Tuning the density of PdIrGe (P6_3/mmc) by varying the pressure

We look for the pressure that brings the density of PdIrGe (P6_3/mmc) to 14.69 g/cm³, with a tolerance of 0.05 g/cm³, using PET-MAD-S 1.6 calculations in UPET 0.3.1. Calculations are possible at 0, 4, 8 and 16 GPa, but not at any setting in between.

The first calculation is made at 16 GPa and gives 15.13 g/cm³.

The value so far is too high. Since pressure raises the density, the next setting should be 8 GPa, which gives 14.69 g/cm³. This is within the tolerance, so the search stops here.